## Screening point defects in crystals that contain silicon for a target defect formation energy

Which of 9 point defects in crystals that contain silicon has a defect formation energy of 2.6 eV, within 0.2 eV? The defect formation energy is calculated with PET-MAD-S 1.6+D3(BJ) in UPET, one candidate at a time. Earlier calculations give the following outward shift of the neighbours for the candidates.

\begin{tabular}{lrrr}
\hline
candidate & crystal structure & defect & mean outward shift of neighbours (Å) \\
\hline
NaSi2 & P4\_132 & Na-on-Si antisite, cell of 24 atoms & 0.2 \\
Zn2SiGeAs4 & I-4 & As vacancy, cell of 39 atoms & 0.0 \\
SiGe5N8 & Pm & Si-on-Ge antisite (site 4 of 5), cell of 28 atoms & -0.1 \\
Ti2Pt2SiGe & R3m & Si vacancy, cell of 23 atoms & 0.1 \\
SiGe4 & C2/m & Si vacancy, cell of 29 atoms & -0.3 \\
SiGe2Sn & I-42d & Ge-on-Sn antisite, −3\% biaxial strain in the (001) plane, cell of 32 atoms & -0.1 \\
Ga2Si2O7 & C2/m & Si-on-Ga antisite, cell of 33 atoms & -0.2 \\
Si5SnC6 & Pm & Si vacancy (site 3 of 5), cell of 23 atoms & 0.3 \\
SiGe7 & Cmm2 & Si-on-Ge antisite (site 2 of 4), −1\% biaxial strain in the (110) plane, cell of 32 atoms & 0.0 \\
\hline
\end{tabular}

The choice is guided by earlier results for point defects in crystals that contain silicon: where the outward shift of the neighbours is larger, the defect formation energy is mostly higher as well.

The search starts with the Ge-on-Sn antisite in SiGe2Sn, which gives -0.1 eV. That is too low, so a crystal with a larger outward shift of the neighbours is next: the As vacancy in Zn2SiGeAs4, at 0.0 Å. It gives 2.7 eV. The match to 2.6 eV identifies this crystal as the one sought. Two runs were made in all.